Among 10 crystals of space group I-42d that contain phosphorus, which one reaches a band gap of 0.81 eV within 0.10 eV? PBEsol calculations in VASP 6.6.1 test one candidate at a time.

The table gives the formation energy of the candidates, known from earlier calculations.

| candidate | formation energy (eV/atom) |
|---|---|
| ZnP2C | 0.56 |
| NaPN2 | -0.78 |
| GePbP2 | 0.11 |
| BeSnP2 | -0.23 |
| CuSnP2 | -0.02 |
| LiPN2 | -0.96 |
| MgSiP2 | -0.42 |
| CuGeP2 | -0.05 |
| CuSiP2 | -0.14 |
| ZnSiP2 | -0.31 |

For crystals of space group I-42d that contain phosphorus, earlier results link a higher formation energy to a smaller band gap in most cases. The choice of the next candidate follows this trend.

Starting with LiPN2, the result is 3.64 eV. Too high, so the search moves to a higher formation energy. The choice is BeSnP2, with -0.23 eV/atom, which gives 0.80 eV. The result lies within the tolerance, so this crystal is the one sought. The search took two runs.